Among 8 crystals of three elements, a crystal with a band gap of 10.274 eV, within 0.200 eV, was sought. The band gap was calculated for one candidate at a time with GLLB-SC in GPAW. The calculations used crystal structures that had been relaxed with LDA.

Known values of the mean atomic mass for the candidates are as follows.

| candidate | structure | mean atomic mass (u) |
|---|---|---|
| AlGa3Sb4 | Amm2 | 90 |
| Cd5HgTe6 | P3m1 | 127 |
| ScAl5N6 | R3 | 22 |
| SnPbO3 | Amm2 | 75 |
| ZrHfSe4 | Pmmn | 98 |
| MgSiO3 | R-3 | 20 |
| Al2InP3 | I-4m2 | 44 |
| GaAlAs2 | P-4m2 | 62 |

For crystals of three elements, earlier results indicate that the band gap tends to be smaller when the mean atomic mass is higher. This was used to select the next candidate.

The first candidate is AlGa3Sb4, with a band gap of 0.711 eV.

The value lies below the target. ScAl5N6, whose mean atomic mass is lower at 22 u, was calculated next and gives 6.406 eV.

Too low. Moving to a lower mean atomic mass, the next candidate is MgSiO3 (20 u), which yields 10.231 eV.

With this result within the tolerance, the search is complete. It required three runs.